Among 14 crystals that contain lithium, we search for one whose band gap is 1.355 eV within 0.100 eV. The candidates are calculated one by one with LDA, using Quantum ESPRESSO 7.5. The crystal structures had been relaxed with r2SCAN before these calculations. For every candidate we already know the mean atomic mass, as listed below.

| candidate | mean atomic mass (u) |
|---|---|
| Cs2K3LiTeO2 (P-4m2) | 61.07 |
| LiPbBO4 (I-4) | 41.28 |
| LiNbO3 (C2/c) | 29.57 |
| LiBiTe2 (R-3m) | 117.78 |
| LiGaO2 (I4_1/amd) | 27.17 |
| Li2ClF (P4/mmm) | 17.08 |
| LiLaTi2O6 (I-42m) | 33.76 |
| LiNO3 (R-3c) | 13.79 |
| Li3TaSe3S (R3m) | 58.84 |
| Li2MgSnSe2S2 (Pc) | 47.37 |
| LiAuSb (P4_222) | 108.56 |
| Li2MgPb (P6_3/mmc) | 61.35 |
| Li2SbAsO6 (R3) | 30.66 |
| NaLiTa2S6 (Cmmm) | 58.42 |

In crystals that contain lithium, as earlier results show, the band gap mostly decreases as the mean atomic mass becomes higher. This served as our guide in the search. For Li2ClF, the first candidate, the calculated band gap is 6.180 eV. The result is above the target. We therefore pick LiAuSb, whose mean atomic mass is higher at 108.56 u, and obtain 0.000 eV. Since the value is too low, the next choice is Li2MgPb, with a lower mean atomic mass of 61.35 u. Its result is 0.000 eV. Too low, so we move to a lower mean atomic mass. The candidate LiPbBO4 has 41.28 u and gives 1.388 eV. This is within the tolerance of the target value, so this crystal is the one we wanted and no further candidates need to be checked.